## Crystals of space group C2/m with a chosen minimum direct gap

Using VASP with r2SCAN, the minimum direct gap is calculated for one of 9 crystals of space group C2/m after another, until one comes within 0.10 eV of 3.51 eV. Before these calculations, all structures had been relaxed with rev-vdW-DF2.

To guide the choice, the mean atomic mass is known for all candidates:

```
candidate  mean atomic mass (u)
NiPS3                     37.17
MnPO3                     26.78
AlB2N3                    15.10
Sn2H2O                    51.09
ZnSnO2                    54.02
B2PN                      16.65
HfSnS4                    70.91
MnPSe3                    64.56
AlBN2                     16.45
```

Among crystals of space group C2/m, a higher mean atomic mass has mostly gone with a smaller minimum direct gap in earlier results. That is a useful guide for picking the next candidate. The first crystal calculated is AlBN2. Its minimum direct gap is 3.14 eV. Too low. Moving to a lower mean atomic mass, the next choice is AlB2N3 (15.10 u), which yields 3.42 eV. So this is the crystal in question, and the search stops after two runs.